Finding a crystal with a chosen volume per atom among crystals of space group Pmmm that contain nitrogen

This section searches 9 crystals of space group Pmmm that contain nitrogen for a volume per atom of 13.1 Å³, with a tolerance of 0.1 Å³. The volume per atom is calculated for each candidate in turn, with PET-MAD-S 1.6 in UPET.

For each candidate, the mean atomic mass is already known:

| candidate | mean atomic mass (u) |
|---|---|
| Sc3InN4 | 38 |
| Sc3AlN4 | 27 |
| Sc2AlIn3N6 | 45 |
| YIn3N4 | 61 |
| Nb8C3N5 | 53 |
| YGa2InN4 | 50 |
| Y3ScIn2N6 | 52 |
| Y3ScGa2N6 | 45 |
| AlIn3AsN3 | 61 |

In earlier results for crystals of space group Pmmm that contain nitrogen, mean atomic mass and volume per atom have mostly risen together, a higher mean atomic mass going with a larger volume per atom. This helps decide which candidate to try.

1. The calculation for Nb8C3N5, the first candidate, gives 11.1 Å³.
2. The value falls short of the target. Next is YIn3N4, which has a higher mean atomic mass (61 u), and it gives 13.1 Å³.

Since the value is within the tolerance, this crystal is the answer, and no further crystals need to be checked.